**Finding the strain along [11-20] under uniaxial stress that gives SnGeSiC (P3m1) the wanted mean nearest-neighbour distance**

Here we search for the strain along [11-20] under uniaxial stress that gives SnGeSiC (P3m1) a mean nearest-neighbour distance of 2.1100 Å, within 0.0005 Å. Each run is a calculation with PBE in GPAW. One practical point before we go on: calculations can be done only at -2.4, -1.6, -0.8 and 0 %.

We start at 0 % and get 2.1204 Å. Our result is too high, so we need to move the setting. We know that stretching a crystal usually moves its atoms apart. That points us to −1.6 %, which gives 2.1135 Å. With a straight line through the two latest results, we expect the target near −2.41 %. The nearest setting we have is −2.4 %, and there we get 2.1100 Å. We have hit the target of 2.1100 Å closely enough, so no more runs are needed. In total the search took three runs.